The aim is the share of Mn replaced by Ni at which MnFe (CsCl type) has a density of states near the Fermi level of 1.50 states/eV per atom (tolerance 0.01 states/eV per atom). Runs were done with LDA in VASP. The structures had been relaxed with PBEsol beforehand. Only 0, 6.25, 12.5 and 25 % can be run, and nothing in between.

I began at 6.25 % and got 1.57 states/eV per atom. Above the target, and one run cannot tell which way to move. At 12.5 %: 1.65 states/eV per atom. A straight-line estimate through the last two runs gives about 0.8 %. Running the nearest setting, 0 %, yields 1.50 states/eV per atom. That is close enough to 1.50 states/eV per atom to be within the tolerance, so no further runs are needed.

Each run mentioned above is listed below, in the order it was performed.

\begin{tabular}{lr}
\hline
share replaced (\%) & DOS within 0.4 eV of the Fermi level (states/eV per atom) \\
\hline
6.25 & 1.57 \\
12.5 & 1.65 \\
0 & 1.50 \\
\hline
\end{tabular}